Choosing the pressure for a desired band gap in MgGeAs2 (I-42d)

The band gap of MgGeAs2 (I-42d) depends on the pressure, and the task is to find the setting at which it equals 1.758 eV within 0.020 eV. All calculations use GLLB-SC in GPAW. All structures entering these calculations had previously been relaxed with HSE06. The calculations are possible at the settings 0, 1.5, 3 and 4.5 GPa and at no others.

At 0 GPa, the first run gives a value of 1.599 eV. With the first run at an extreme setting and its value too low, all remaining choices lay on one side. Of these, 1.5 GPa was taken next. Its result was 1.764 eV. This is within the tolerance, and the search ends here after two runs. Between the runs, an interpolation places the exact value of 1.758 eV at about 1.45 GPa.